**Which of the films with (110) faces that contain germanium comes closest to a target work function?**

Calculations with PBE in VASP, one candidate at a time, are used to find which of 14 films with (110) faces that contain germanium has a work function of 4.707 eV, within 0.040 eV. For each candidate, the mean nearest-neighbour distance is available from earlier calculations, as listed here.

\begin{tabular}{lrrr}
\hline
candidate & crystal structure & film & mean nearest-neighbour distance (Å) \\
\hline
In3Ge2Te5(110) & – & 11 Å, Ge at the surface & 2.962 \\
CoPdSiGe(110) & P4mm & 7.0 Å & 2.363 \\
WMoSi3Ge(110) & P4mm & 6.9 Å & 2.546 \\
MoSiGe(110) & I4mm & 7.0 Å & 2.580 \\
Ti2SiGe(110) & – & 7 Å, Ge at the surface & 2.519 \\
GePb(110) & zinc blende & 11.4 Å & 2.785 \\
ScAuGe(110) & half-Heusler & 8.9 Å & 2.684 \\
Ni2SiGe(110) & Pmm2 & 6.9 Å & 2.357 \\
TiPtGe(110) & half-Heusler & 8.5 Å & 2.529 \\
NiPdGe2(110) & Pmm2 & 9.7 Å & 2.453 \\
CoGe(110) & C2/m & 10.7 Å & 2.359 \\
TiSiGe(110) & F222 & 6.4 Å & 2.477 \\
LaPtGe(110) & I4\_1md & 7.6 Å & 2.677 \\
LaAlGe(110) & I4\_1md & 7.7 Å & 2.716 \\
\hline
\end{tabular}

Earlier calculations on films with (110) faces that contain germanium show that the work function mostly decreases as the mean nearest-neighbour distance increases. This rule, which we apply only to films with (110) faces that contain germanium, guides the choice.

The first candidate is NiPdGe2(110), and its work function comes out as 4.616 eV. The result is below the target. The next candidate should have a smaller mean nearest-neighbour distance, so we take CoPdSiGe(110) (2.363 Å) and obtain 4.647 eV. The value falls short, which points to a crystal with a smaller mean nearest-neighbour distance. For Ni2SiGe(110) (mean nearest-neighbour distance 2.357 Å) the calculation yields 4.692 eV. That matches the target of 4.707 eV, and the search is complete.